The minimum direct gap of Mg2Cd3Te5 (R3m) should come to 0.911 eV, within 0.005 eV. I searched for the biaxial strain in the (0001) plane that does this, using LDA in CP2K. Before these runs, the structures were relaxed with a different method, r2SCAN. Keep in mind that the settings are limited to 0, +0.8, +1.6 and +2.4 %.

I started at +2.4 %. That gave 0.793 eV.

The value from the first run was too low, and that run already used an extreme setting. So the search can only go one way. +1.6 % comes next and gives 0.873 eV.

The last step moved toward the target without reaching it. A run further along, at +0.8 %, gave 0.912 eV.

This lies within the tolerance of the target. The search took three runs.